The goal is a volume per atom of 27.9 Å³ for NaCl (rock salt), within 0.5 Å³, by adjusting the share of Cl replaced by I. The runs below were done with PBEsol in VASP. The set of settings is fixed at 0, 25, 50, 75 and 100 %, and runs outside that set are not possible.

The first run, at 0 %, gives 21.9 Å³. The first run used a setting at one end of the range, and its value came out too low. That leaves only the settings on one side, so the next run uses 50 %. It gives 27.9 Å³. This result is close enough to 27.9 Å³, and the search ends after two runs.